Selecting from crystals of two elements by transverse speed of sound

Among 10 crystals of two elements, the aim is a transverse speed of sound of 2.431 km/s within 0.070 km/s. Candidates are calculated one after another with PET-OMat-S in UPET.

From earlier calculations, the volume per atom of every candidate is already known, as listed below.

\begin{tabular}{lrr}
\hline
candidate & structure & volume per atom (Å³) \\
\hline
MgCu2 & P6/mmm & 14.466 \\
RuGe & CsCl type & 13.984 \\
BeSe & wurtzite & 17.390 \\
CoIr3 & Cu3Au type & 13.649 \\
Al3Co & P6\_3/mmc & 14.149 \\
Nb3Sb & Pm-3n & 18.810 \\
ZnO & zinc blende & 12.396 \\
In2Ni & antifluorite & 20.175 \\
ScIr2 & cubic Laves & 16.927 \\
Tl2Pt & I4/mcm & 23.529 \\
\hline
\end{tabular}

For crystals of two elements, earlier results point to a trend: a larger volume per atom mostly comes with a lower transverse speed of sound. The choice of candidates follows it.

The first candidate is ScIr2, with a transverse speed of sound of 2.620 km/s. For BeSe, chosen for its larger volume per atom of 17.390 Å³ after a result that was too high, the calculation gives 3.607 km/s. Against the rule of thumb, BeSe moved the result away from the target. Clearly the volume per atom is not the only factor, and the search goes on. With the value above the target, Tl2Pt is tried next for its larger volume per atom of 23.529 Å³. The result is 1.114 km/s. The last two results, joined by a straight line, point to a volume per atom of about 20.286 Å³. Taking In2Ni (20.175 Å³), the closest remaining, gives 1.954 km/s. A straight line through the last two results puts the target at a volume per atom of about 18.270 Å³. Of the candidates left, Nb3Sb comes nearest (18.810 Å³), and it gives 2.442 km/s. With this crystal found, the search is complete after five runs.